# Setting the volume per atom of AlGaPN (P3m1) by varying the biaxial strain in the (0001) plane

We look for the biaxial strain in the (0001) plane that brings the volume per atom of AlGaPN (P3m1) to 15.50 Å³, allowing a tolerance of 0.03 Å³. The calculations use r2SCAN in the unnamed plane-wave code. Since calculations could be done at -0.8, 0, +0.8 and +1.6 % only, the question must be answered among these values.

The first run, at 0 %, gives 15.29 Å³.

+0.8 % is the next choice: the value is too low, and stretching a crystal usually gives it more volume. It yields 15.48 Å³. That is close enough to 15.50 Å³, and the search stops after two runs.